Searching crystals that contain lithium for a wanted density

Here we search 12 crystals that contain lithium for a density of 8.023 g/cm³. The tolerance is 0.200 g/cm³. We calculate one candidate after the other with PBE+D3(BJ) in CP2K. For each candidate we already know the mean atomic mass. The table lists it.

```
candidate,structure,mean atomic mass (u)
NaLi7O4,P-43m,11.3
LiHgP,half-Heusler,79.5
LiInAg2,Heusler,84.4
LiMgSn,half-Heusler,50.0
LiAgF2,Pmn2_1,38.2
Li2GePbS4,I-4,52.7
KLi7O4,P-43m,12.6
Ca2LiIn,Heusler,50.5
NaLi2F3,Immm,15.6
Ca2LiTl,Heusler,72.9
Ca2LiGa,Heusler,39.2
LiBr,rock salt,43.4
```

To choose, we use what earlier results show for crystals that contain lithium. Those with a higher mean atomic mass mostly have a higher density as well. Our first calculation is for NaLi7O4. It gives 2.146 g/cm³. Too low. The next candidate should have a higher mean atomic mass. We choose LiInAg2, whose mean atomic mass is 84.4 u, and get 8.096 g/cm³. That is close enough to 8.023 g/cm³. This crystal is the one we wanted.